**Picking a crystal with a set shear modulus from crystals that contain aluminium**

Among 12 crystals that contain aluminium, we look for one with a shear modulus of 93 GPa, within 5 GPa, calculating each candidate separately with PBEsol in the unnamed code.

The formation energy of each candidate is known from earlier calculations and is listed below.

```
candidate           formation energy (eV/atom)
Sc3AlN4 (R-3m)                           -1.84
AlNi3 (Cu3Au type)                       -0.45
Al2GaAg3Se6 (C2)                         -0.49
Ta2Al3Ni (R-3m)                          -0.46
AlGa3O6 (R3)                             -2.21
Ca2TaAlO6 (Fm-3m)                        -3.11
TaAlCuAg (P4mm)                          -0.07
Al2Ru (Fddd)                             -0.69
Al4GaInN6 (Cm)                           -1.04
Hf2Al3Rh (R-3m)                          -0.67
Al2O3 (Pbcn)                             -3.01
Al5InSb6 (Pmm2)                          -0.11
```

Among crystals that contain aluminium, a higher formation energy mostly goes with a lower shear modulus, according to earlier results. The search uses this to choose the next candidate. The search begins with Al5InSb6. Its shear modulus is 28 GPa. The result lies below the target. The next candidate therefore has a lower formation energy: AlGa3O6, at -2.21 eV/atom, which gives 107 GPa. A linear estimate based on the last two results points to a formation energy of about -1.84 eV/atom, and Sc3AlN4, the nearest remaining candidate at -1.84 eV/atom, yields 158 GPa. The rule of thumb did not hold for Sc3AlN4, whose result lies further from the target. The formation energy alone does not decide the outcome, and the search continues. Since the value is too high, we turn to AlNi3, with a higher formation energy of -0.45 eV/atom. The result is 96 GPa. That matches the target of 93 GPa, so this is the crystal that was sought.